The task is to identify which of 12 crystals that contain nickel has a band gap of 1.094 eV, within 0.200 eV. The band gap is calculated for one candidate at a time with HSEsol in VASP. The crystal structures used here had previously been relaxed with PBE.

The table below lists the known mean atomic mass for each candidate.

| candidate | structure | mean atomic mass (u) |
|---|---|---|
| CdNiSi2O6 | C2/c | 32.33 |
| LiNiBrO6 | P312 | 26.84 |
| CaNiSi2O6 | C2/c | 25.09 |
| TiNiSi | half-Heusler | 44.88 |
| Ni2TeSe | P-6m2 | 80.99 |
| Co4NiPdPt2O8 | C2/m | 57.44 |
| Li3Ni2SbO6 | C2/c | 29.66 |
| NiH4Cl2O2 | C2/m | 18.40 |
| K2NiF6 | Fm-3m | 27.88 |
| Ni2PI | P-6m2 | 68.81 |
| KNiF3 | cubic perovskite | 30.96 |
| LiNiIO6 | P312 | 32.06 |

Previous results for crystals that contain nickel suggest that a higher mean atomic mass is mostly accompanied by a smaller band gap. The next candidate is chosen on this basis. A first calculation, for KNiF3, gives 5.965 eV. Since the result exceeds the target, the next candidate should have a higher mean atomic mass. This is Ni2TeSe (80.99 u), which gives 0.000 eV. Using a linear estimate from the last two results, the target corresponds to a mean atomic mass of about 71.81 u. Ni2PI is closest with 68.81 u, and its calculation yields 0.000 eV. The result lies below the target, so Co4NiPdPt2O8 is taken next because of its lower mean atomic mass of 57.44 u. It gives 0.000 eV. With the result too low, a candidate with a lower mean atomic mass is selected, namely TiNiSi at 44.88 u. It yields 1.007 eV. The search is therefore complete, with this crystal as the result after five runs.